Our target is a minimum direct gap of 2.5 eV, with a tolerance of 0.1 eV, somewhere among 10 crystals of space group Cmm2. We calculate the candidates one by one with PBEsol in VASP. The table below lists the formation energy of every candidate, as known from earlier calculations.

```
candidate    formation energy (eV/atom)
Ba2CaTi3O9                        -3.22
MgZn3Se2S2                        -0.86
Hf2NbAlO8                         -3.24
Zr2GeSnO8                         -2.57
Hf2SiSnO8                         -2.87
HfSiGe2O8                         -2.41
Ba2Ti3PbO9                        -2.95
Mg3HgSe2S2                        -1.02
NaSn2BiO6                         -1.56
TaCu3Te2Se2                       -0.35
```

Among crystals of space group Cmm2, a higher formation energy has mostly gone with a smaller minimum direct gap in earlier results, and the search uses this to choose the next candidate.

The first candidate is Ba2CaTi3O9, and its minimum direct gap comes out as 2.2 eV.

The target lies above this result, so the search continues with Hf2NbAlO8, which has a lower formation energy of -3.24 eV/atom. It yields 2.5 eV.

Since this matches 2.5 eV within the tolerance, the search ends with this crystal.